Using PET-MAD-S 1.6 in UPET 0.3.1, we calculate the longitudinal speed of sound of 10 crystals that contain silicon one at a time until we find one that reaches 5.243 km/s within 0.200 km/s.

Earlier calculations provide the volume per atom for each of the candidates, and we collect these values in the table that follows.

| candidate | volume per atom (Å³) |
|---|---|
| Ti3VSi4 (Pm) | 14.3 |
| ZrTiMoSi6 (P2) | 14.5 |
| Si5Sn7 (C2) | 28.4 |
| PdPt3Si2Ge2 (Pm) | 15.7 |
| NbSi3C4 (P3m1) | 11.3 |
| MoSiC2 (R3m) | 11.5 |
| Si5Ge6Pb (P3m1) | 22.9 |
| Li2La2Si2Ge (Cmc2_1) | 21.4 |
| SiGe (NiAs type) | 17.7 |
| Ta2SiGe2PbC2 (P2) | 19.0 |

Since earlier results for crystals that contain silicon mostly pair a larger volume per atom with a lower longitudinal speed of sound, we can use the volume per atom to steer the search among these candidates.

1. The search opens with NbSi3C4, whose calculated longitudinal speed of sound is 9.559 km/s.
2. Since the result is too high, Si5Ge6Pb comes next. Its volume per atom of 22.9 Å³ is larger. The calculation gives 5.066 km/s.

With this result inside the tolerance, we have found the crystal we were looking for.